This search looks for the pressure that brings the lattice parameter c of WMoO5 (I4mm) to 6.849 Å, within 0.100 Å, using rev-vdW-DF2 in CP2K 2026.2. Calculations are available at 0, 5, 10 and 20 GPa and at no other settings.

Run one is at 0 GPa and gives 8.986 Å. Next run: 5 GPa, chosen because the value is too high and pressure usually shortens the lattice parameters. It gives 8.660 Å. The step helped but fell short. Continuing to 10 GPa gives 8.254 Å. Right direction, but too short a step. Going further, to 20 GPa, gives 6.829 Å. This is within the tolerance, so the search ends. Interpolated between runs, the point of exactly 6.849 Å lies near 19.86 GPa.

The runs, in the sequence they were carried out:

```
pressure (GPa)  c (Å)
0               8.986
5               8.660
10              8.254
20              6.829
```